# Tuning the mean nearest-neighbour distance of GaInS2 (single layer) by biaxial strain in its plane

Which biaxial strain in its plane gives GaInS2 (single layer) a mean nearest-neighbour distance of 2.424 Å, within 0.002 Å? Runs with PET-MAD-S 1.6 in UPET are used to find it. Runs are available only at -2, -1, 0, +1 and +2 %.

The first run, at 0 %, gives 2.440 Å. So far the result is too high. Because stretching a crystal usually moves its atoms apart, the search moved to -1 %. That run gave 2.430 Å. A straight line through the last two runs reaches the target at about -1.6 %. The nearest available setting is -2 %. It gives 2.419 Å. No setting meets the target of 2.424 Å. The two neighbouring settings -2 % and -1 % give results on either side of it. Both miss the tolerance. The best available setting is -2 %, which gives 2.419 Å. Linear interpolation puts the target near -1.5 %.